**Matching a required band gap within crystals of 5 elements**

The task in this entry is to find, among 12 crystals of 5 elements, one whose band gap is 1.243 eV within 0.060 eV. Each candidate is calculated separately with LDA in VASP. I list the formation energy of each candidate as found in earlier calculations.

```
candidate      structure  formation energy (eV/atom)
Lu2FeNi3B4C2        C222                      -0.556
Zn2Cd4Te4SeS          C2                      -0.431
SrCaTi4Sn2O12     I4/mmm                      -3.075
TaNbCr2Al2C2        P3m1                      -0.348
ZnCd3TeSe2S           Cm                      -0.528
KZnCO3F            P-6m2                      -1.954
ZrHf2TeSeS4           Cm                      -1.481
CsRbAl2BrCl5        Imm2                      -1.675
K2Li8TaNbO10          P1                      -2.587
NbGa4Fe2WGe4       I-42m                      -0.068
ZrHfCo4Si3Ge        Amm2                      -0.812
Al3Ga5Sb4AsN3       P3m1                      -0.048
```

Among crystals of 5 elements, a higher formation energy has mostly gone with a smaller band gap in earlier results. I let this guide which candidate to try.

For Al3Ga5Sb4AsN3, the first candidate, the result is 0.000 eV. To bring the value up I take ZrHfCo4Si3Ge, whose formation energy of -0.812 eV/atom is lower. It yields 0.000 eV. The result stays under the target, so the next candidate should have a lower formation energy. For KZnCO3F, with -1.954 eV/atom, I get 1.446 eV. Drawing a straight line through the two latest results, I expect the target at a formation energy of roughly -1.794 eV/atom. Among those left, CsRbAl2BrCl5, at -1.675 eV/atom, is nearest, and I obtain 1.298 eV. So this is the crystal the search was meant to find.